At which biaxial strain in its plane does the band gap of GaTe (single layer) come to 1.410 eV, within 0.040 eV? We answer this with PBE+D4 calculations in CP2K. Calculations can be run at 0, +1.5, +3 and +6 % and at no other settings.

Run 1 at 0 % gives 1.515 eV. Result of the first run: too high, at the end of the range of settings. The search therefore continues on the one remaining side, with +3 %, which gives 1.255 eV. A linear estimate from the last two runs puts the target near +1.2 %. We run at +1.5 %, the closest available setting, and get 1.413 eV. The target, 1.410 eV, is met within tolerance. Search complete.